Al2NiPt (P2_1): setting the strain normal to the plane by biaxial strain in the (010) plane

Target: a strain normal to the plane of 1.31 % for Al2NiPt (P2_1), within 0.10 %. The setting varied is biaxial strain in the (010) plane, and each run uses PBE in CP2K 2026.2. The available settings are limited to -1.6, -0.8, +0.8 and +1.6 %.

The first run, at +0.8 %, gives -0.62 %. -0.8 % is chosen next because the value is too low and a crystal that is stretched in a plane usually gets thinner across it. It gives 0.65 %.

From the last two runs, a linear estimate places the target at roughly -1.63 %. The run at -1.6 %, the nearest setting, yields 1.33 %. That meets the target of 1.31 % within the tolerance, and the search stops after three runs.